The aim here is to find, among 14 crystals of three elements, one with a minimum direct gap of 2.102 eV to within 0.100 eV. Each candidate is calculated in turn using PBEsol in the unnamed code. Earlier calculations give the mean nearest-neighbour distance of each candidate, as listed below.

| candidate | structure | mean nearest-neighbour distance (Å) |
|---|---|---|
| Ba4P2O | Cmce | 2.8380 |
| TlBiTe2 | R-3m | 3.1875 |
| BaZrN2 | P4/nmm | 2.2194 |
| AlBP2 | P-4m2 | 2.1101 |
| Cd4SeS3 | Pmm2 | 2.5351 |
| Al7As5P2 | R3m | 2.4169 |
| BaNaP | P-62m | 3.0880 |
| MgP2O6 | C2/m | 1.5852 |
| Na4HgP2 | R-3m | 2.6814 |
| MgZnO2 | P-3m1 | 2.1149 |
| CsCaBr3 | P6_3/mmc | 3.0535 |
| Sc2AlN3 | Immm | 2.1248 |
| Lu3Sb5O12 | I-43m | 2.0271 |
| HfCdO3 | R3c | 2.0825 |

Earlier results for crystals of three elements show that those with a larger mean nearest-neighbour distance mostly have a smaller minimum direct gap, which helps guide the choice here. Starting with MgP2O6, the calculation gives 5.227 eV. That is too high, so we turn to a crystal with a larger mean nearest-neighbour distance: Na4HgP2, whose mean nearest-neighbour distance is 2.6814 Å. It gives 1.077 eV. A straight line through the last two results puts the target at a mean nearest-neighbour distance of about 2.4107 Å. Of the remaining candidates, Al7As5P2 (2.4169 Å) comes closest, and it gives 2.063 eV. This crystal fits the target of 2.102 eV, which ends the search.